### Tuning the band gap of MnPb4Te3S2 (C2/m) by biaxial strain in the (001) plane

The aim was to find the biaxial strain in the (001) plane that brings the band gap of MnPb4Te3S2 (C2/m) to 0.261 eV, within 0.006 eV. I calculated it with PBE in CP2K. All calculations start from structures that I relaxed earlier with PBEsol. My runs can be set up at 0, +1, +2 and +3 % and nowhere else.

The first run, at 0 %, gives 0.145 eV.

My first run used a setting at one end of the range, and its value came out too low. That leaves only the settings on one side, so I ran +1 % next. It gives 0.196 eV.

The linear estimate from the last two runs is about +2.3 %. I used +2 %, the nearest setting available, and it gives 0.234 eV.

A straight line through the last two runs reaches the target at about +2.7 %. The nearest setting available is +3 %, which gives 0.261 eV.

The result meets the target of 0.261 eV within the tolerance, so the search ends after four runs.